### Finding the share of Si replaced by Sn that gives Si3Ge3N8 (P-6) a target lattice parameter c

Target: a lattice parameter c of 3.076 Å ± 0.010 Å for Si3Ge3N8 (P-6). The setting varied is share of Si replaced by Sn, and each run is a PET-OMat-S+D3(BJ) calculation in UPET. The available settings are limited to 0, 33.3, 66.7 and 100 %.

Run 1 is at 100 % and gives 3.250 Å. The first run used a setting at one end of the available range, and its value was too high. Only settings on one side therefore remain, and the next is 66.7 %, which gives 3.165 Å. On a straight-line estimate the target falls at about 32 %, so the next run is at the nearest setting, 33.3 %. It gives 3.081 Å. This is within the tolerance of the target, so the search ends here.